Which of 9 crystals of space group Cm has a minimum direct gap of 2.8 eV, to within 0.1 eV? To answer this, the minimum direct gap is calculated candidate by candidate with optB88-vdW, using SIESTA.

The table below gives, for each candidate, the volume per atom obtained in earlier calculations.

| candidate | volume per atom (Å³) |
|---|---|
| GeBiSbSe4 | 27.72 |
| Ti3GeO8 | 12.02 |
| Hf3GeO8 | 13.92 |
| AlIn3N4 | 14.81 |
| Ga3InAsP3 | 23.34 |
| Na2HgSnSe3S | 28.03 |
| Ge7SnTe8 | 30.29 |
| B6AsP5 | 12.48 |
| Li2HgSnSe3S | 26.16 |

Earlier results for crystals of space group Cm show that those with a larger volume per atom mostly have a smaller minimum direct gap, and this guides the choice of the next candidate.

The calculation for Ge7SnTe8, the first candidate, yields 0.6 eV.

Since the result lies below the target, we turn to a crystal with a smaller volume per atom, namely AlIn3N4 at 14.81 Å³. It gives 0.3 eV.

The result for AlIn3N4 moved away from the target, contrary to the rule of thumb, so the volume per atom is evidently not the only factor. The search continues nonetheless. Because the last result is too low, we move to Ti3GeO8, whose volume per atom of 12.02 Å³ is smaller. The calculation yields 2.9 eV.

After three runs, Ti3GeO8 is found to meet the target of 2.8 eV, with a value of 2.9 eV.